# Finding the strain along [010] under uniaxial stress that gives GeSnO4 (Cmmm) a target volume per atom

We want to find the strain along [010] under uniaxial stress at which GeSnO4 (Cmmm) has a volume per atom of 10.471 Å³, to within 0.020 Å³, using rigid-ion Morse in LAMMPS 22 Jul 2025. Because runs can only be done at -3, -1.5, 0, +1.5 and +3 %, the question has to be settled at one of these settings.

The first run, at 0 %, gives 10.636 Å³. Our current value is too high. Physics points the way here: stretching a crystal usually gives it more volume. Following that, we moved to -3 % and obtained 10.405 Å³. From a straight line through the previous two points, the target should lie at roughly -2.1 %. Running at the nearest setting, -1.5 %, gives 10.519 Å³. Between the neighbouring settings -3 % and -1.5 % the result passes the target of 10.471 Å³, yet neither of them lands within the tolerance. The closest we can get is -1.5 %, which gives 10.519 Å³. A linear estimate between the two places the target at about -2.1 %.